Ta5VN6 (P-6): the strain along [1-100] under uniaxial stress that gives a chosen volume per atom

This section asks which strain along [1-100] under uniaxial stress gives Ta5VN6 (P-6) a volume per atom of 11.086 Å³, within 0.004 Å³, and answers it with r2SCAN calculations in VASP 6.6.1. Calculations can be done at -0.5, 0, +0.5 and +1 % and at no other setting.

Starting at +0.5 %, the result is 11.116 Å³. It is known that stretching a crystal usually gives it more volume. With the current value too high, the search continues at 0 %, which yields 11.088 Å³. The run at 0 % gives 11.088 Å³, which meets the target. The search took two runs.